We ask at which thickness of a film with (111) faces the band gap of BaCl2 (fluorite) reaches 5.324 eV, within 0.006 eV. We answer this with PBE calculations in Quantum ESPRESSO. Calculations are available only at 4.3, 8.5, 12.8 and 17.1 Å.

The first run, at 17.1 Å, gives 5.339 eV. At the edge of the available range, the first setting gives a value above the target. The search is thus restricted to one side. Setting 12.8 Å is tried next and yields 5.322 eV. It matches 5.324 eV within the tolerance. The search ends after two runs.